Target: a density of states near the Fermi level of 0.52 states/eV per atom for WMoSi4 (C2/m), within 0.04 states/eV per atom. Setting varied: thickness of a film with (100) faces. Each run is calculated with PBE in GPAW. These calculations start from structures relaxed with another method, PBEsol. The workflow accepts 3.9, 7.8, 11.7 and 15.7 Å as settings and no others.

The initial run is made at 15.7 Å and gives 0.29 states/eV per atom. Only settings on one side of the first run remain, since that run sat at the end of the range and fell below the target. Running 7.8 Å gives 0.54 states/eV per atom. This value is close enough to the target, and the search stops here.